We seek the number of layers at which the band gap of BN (P-6m2) equals 4.417 eV to within 0.020 eV. The calculations use PW91 as implemented in FLEUR. The crystal structures had been relaxed with rev-vdW-DF2 before these calculations. Runs are limited to 1, 2, 3 and 5 layers, and no intermediate settings are available.

The first run, at 1 layer, gives 4.681 eV.

A value that is too high at the outermost setting leaves only one direction for the search. The next run therefore used 3 layers, and the value obtained was 4.416 eV. The result is within the tolerance of the target value, so no further runs are needed.